## Share of In replaced by Al as a control on the formation energy of GaIn3O6 (R3)

We ask at which share of In replaced by Al the formation energy of GaIn3O6 (R3) reaches −2.78 eV/atom, within 0.06 eV/atom, and answer this with PBEsol calculations in Quantum ESPRESSO 7.5. It should be kept in mind that the calculations were restricted to 0, 33.3, 66.7 and 100 %.

Starting at 33.3 %, the result is −2.06 eV/atom. The value lies above the target. Since one run alone cannot show the direction, we try 0 % next and obtain −1.71 eV/atom.

The last step went the wrong way, so the next run is on the other side, at 100 %. It gives −2.81 eV/atom. With the result now inside the tolerance, the search ends. It required three runs in all.